The formation energy of crystals that contain aluminium: selecting a candidate with a desired value

The search covers 13 crystals that contain aluminium, of which one with a formation energy of -0.470 eV/atom, to within 0.100 eV/atom, is required. Each candidate is calculated individually with PBE+U in VASP 6.6.1.

Each candidate is listed below with its mean atomic mass, which does not need to be calculated.

```
candidate     structure  mean atomic mass (u)
Gd2Al3Co       P6_3/mmc                  75.7
Ba2MnAlO5          Imma                  48.5
Al2Fe2Bi2O9        Pbam                  48.5
AlNi2O4          spinel                  29.8
Mn2AlO3F           Pnma                  29.1
Eu2Zn2Al7Rh3       Cmcm                  66.6
Li2MnAlF7          Imma                  20.8
Na4Al2CoO6         Pnnm                  23.1
AlCo3B6O15           R3                  20.3
MnAl2F9            Cmcm                  23.3
Ba6Gd2Al4O15         C2                  55.1
FeAl2O4        I4_1/amd                  24.8
Eu3Gd2Al5          Pmmn                  90.5
```

For crystals that contain aluminium, earlier results suggest that a higher mean atomic mass usually accompanies a higher formation energy, and the candidates are chosen with this in mind.

1. The first candidate is Al2Fe2Bi2O9, for which the formation energy comes out as -2.271 eV/atom.
2. Being too low, this value points to a crystal with a higher mean atomic mass. Eu3Gd2Al5, with 90.5 u, is calculated next and gives -0.276 eV/atom.
3. To lower the result, the search moves to a lower mean atomic mass, selecting Eu2Zn2Al7Rh3 (66.6 u). The value obtained is -0.595 eV/atom.
4. Drawing a straight line through the two most recent results, the target corresponds to a mean atomic mass of approximately 76.0 u. The closest remaining candidate is Gd2Al3Co, at 75.7 u, which gives -0.442 eV/atom.

With this value, the crystal meets the target of -0.470 eV/atom and the search is complete after four runs.